Calculations with VASP at the PBEsol level were carried out candidate by candidate to find which of 11 crystals that contain germanium has an elastic constant C11 of 294.23 GPa within 10.00 GPa. The following table collects the mean nearest-neighbour distances of the candidates, which are known from earlier calculations.

```json
[
  {"candidate": "Mg4GeSn", "structure": "P4/mmm", "mean nearest-neighbour distance (Å)": 2.8110},
  {"candidate": "GeSnO4", "structure": "I4_1/a", "mean nearest-neighbour distance (Å)": 1.8387},
  {"candidate": "Mg2Ge", "structure": "antifluorite", "mean nearest-neighbour distance (Å)": 2.7538},
  {"candidate": "Li2AuGe", "structure": "F-43m", "mean nearest-neighbour distance (Å)": 2.6609},
  {"candidate": "Rb2PtGe2", "structure": "P-3m1", "mean nearest-neighbour distance (Å)": 2.7480},
  {"candidate": "AlAgGe", "structure": "half-Heusler", "mean nearest-neighbour distance (Å)": 2.6478},
  {"candidate": "MgGeO2", "structure": "R-3m", "mean nearest-neighbour distance (Å)": 2.1894},
  {"candidate": "Si5Ge3", "structure": "P-43m", "mean nearest-neighbour distance (Å)": 2.3748},
  {"candidate": "LiNi2Ge", "structure": "Heusler", "mean nearest-neighbour distance (Å)": 2.4261},
  {"candidate": "MgGeO3", "structure": "R32", "mean nearest-neighbour distance (Å)": 1.9331},
  {"candidate": "RbGe2AsBr2", "structure": "P-6m2", "mean nearest-neighbour distance (Å)": 2.9555}
]
```

Among crystals that contain germanium, a larger mean nearest-neighbour distance has mostly gone with a lower elastic constant C11 in earlier results, and the choice of candidates is guided by this.

1. We began with Rb2PtGe2, whose elastic constant C11 comes out as 14.50 GPa.
2. As the result is too low, GeSnO4 was taken next because of its smaller mean nearest-neighbour distance, 1.8387 Å, and it gives 374.30 GPa.
3. On a linear estimate from the two most recent results, the target corresponds to a mean nearest-neighbour distance near 2.0411 Å. The closest remaining candidate is MgGeO3, at 1.9331 Å. Its result is 323.20 GPa.
4. With the result above the target, we turned to MgGeO2, whose mean nearest-neighbour distance of 2.1894 Å is larger, and found 215.25 GPa.

The search therefore concludes without finding a suitable crystal. According to the guiding rule and the values obtained so far, the mean nearest-neighbour distance of the wanted crystal should lie between 1.9331 Å and 2.1894 Å, but every untried candidate lies outside this window. The nearest value, 323.20 GPa, was found for MgGeO3.